## Screening crystals of space group F-43m for a chosen density

Here 9 crystals of space group F-43m are screened for a density of 10.8 g/cm³, with a tolerance of 0.3 g/cm³, by calculating one candidate after the other with PBE in the unnamed plane-wave code.

Below are the candidates together with their mean atomic mass, which is known already.

```
candidate  mean atomic mass (u)
HfS4                         61
BeSe                         44
NaB2                         15
Cu5Mo                        69
Sb2Te4O                     110
PtIr4                       193
WTe5                        137
SiSn4                       101
YTl4P                       156
```

In earlier results for crystals of space group F-43m, those with a higher mean atomic mass have mostly had a higher density as well, and this guides the choice here.

1. Starting with SiSn4, the calculation gives 5.1 g/cm³.
2. That is too low, so the next candidate should have a mean atomic mass that is higher: YTl4P, with 156 u. It gives 9.2 g/cm³.
3. A linear estimate from the last two results points to a mean atomic mass of roughly 177 u. The nearest remaining crystal is PtIr4 (193 u), and its result is 16.9 g/cm³.

Going by the results so far and the rule that guided the search, the crystal we want should have a mean atomic mass somewhere between 156 u and 193 u, but none of the candidates still untried falls in that range. The closest result came from YTl4P, at 9.2 g/cm³, so this is where the search ends after three runs.